The band gap of SiGeO4 (Cmmm) as a function of biaxial strain in the (001) plane

For SiGeO4 (Cmmm), the biaxial strain in the (001) plane is sought at which the band gap equals 4.831 eV within a tolerance of 0.020 eV. The band gap is calculated with HSE06@PBE using GPAW 26.7.0. Prior to these calculations, the structures had been relaxed with PBEsol. Calculations are available only at 0, +0.8, +1.6 and +2.4 %.

A first calculation at 0 % yields 5.044 eV. A value that is too high at the very edge of the range leaves only one direction open. Accordingly, +1.6 % is tried next, with a result of 4.830 eV. This is within the tolerance of the target, and the search ends here.